**Searching among crystals of space group P2/m that contain nitrogen for a chosen lattice parameter b**

The search here runs through 12 crystals of space group P2/m that contain nitrogen, looking for a lattice parameter b of 3.14 Å within 0.01 Å. Each candidate is calculated in turn with LDA, using CP2K 2026.2.

Already on hand for all candidates is the mean atomic mass, given below.

| candidate | mean atomic mass (u) |
|---|---|
| ScAl2InN4 | 33.72 |
| ScGa2InN4 | 44.41 |
| YScInN3 | 48.45 |
| Y2Sc2AlInN6 | 41.13 |
| Y2AlGaN4 | 41.32 |
| Sc2AlGa3N6 | 34.18 |
| Sc2AlInN4 | 35.97 |
| Y2ScInN4 | 49.20 |
| YScIn2N4 | 52.44 |
| YScAlN3 | 33.81 |
| Y2AlInN4 | 46.96 |
| YScGaInN4 | 46.80 |

Earlier results for crystals of space group P2/m that contain nitrogen show that those with a higher mean atomic mass mostly have a larger lattice parameter b as well, which helps guide the choice.

To begin, Y2AlInN4 is calculated. Its lattice parameter b is 3.30 Å.

Above the target, then. Next in line is Sc2AlInN4, chosen for its lower mean atomic mass of 35.97 u, and it gives 3.14 Å.

This is the crystal the search was looking for, found after two runs.